The question addressed is which of 12 point defects in crystals that contain antimony reaches a change in volume per atom of 2.37 %, within 0.40 %. The change in volume per atom is obtained candidate by candidate from PBE+D3(BJ) calculations in Quantum ESPRESSO.

The table below lists the distance to the site's neighbours of the candidates, taken from earlier calculations.

| candidate | crystal structure | defect | mean distance to neighbours (Å) |
|---|---|---|---|
| Sr4Sb2O | I4/mmm | 25% Bi | 2.6087 |
| BiSb3Te4Se2 | P1 | Br-doped, cell of 30 atoms | 3.0803 |
| Ga3SbAs2 | P3m1 | 25% C | 2.2168 |
| Bi2Sb2Se3S3 | Pm | 16.7% P | 2.6749 |
| Sb2TeSe2 | R3m | Bi-doped, +3% biaxial strain in the (0001) plane, cell of 35 atoms | 3.0477 |
| Sb4SeS5 | Cm | Pb-doped, cell of 30 atoms | 2.9274 |
| SbSeI | Pnma | Br-doped, cell of 24 atoms | 2.9653 |
| In2BiSb | P4mm | Te-doped, cell of 32 atoms | 3.0289 |
| SbTe | P-3m1 | I-doped, cell of 36 atoms | 3.3469 |
| BiSbTe2S | R3m | 25% Pb | 2.8466 |
| Sb2Se3 | R-3m | I-doped, cell of 35 atoms | 3.2005 |
| BiSbTe3 | R-3m | 16.7% P | 2.7349 |

Earlier results for point defects in crystals that contain antimony show that those with a larger distance to the site's neighbours mostly have a larger change in volume per atom. This guides the choice of candidates. The first calculation, for Bi2Sb2Se3S3 with 16.7% P, gives -1.14 %. Since the result is too low, the search moves to a larger distance to the site's neighbours. The candidate Te-doped In2BiSb, whose distance to the site's neighbours is 3.0289 Å, gives 0.24 %. The value is below the target. A larger distance to the site's neighbours is therefore sought, and I-doped Sb2Se3 (3.2005 Å) is calculated next, giving 2.21 %. This result matches the target within the tolerance, so the crystal is the one being looked for. The search required three runs.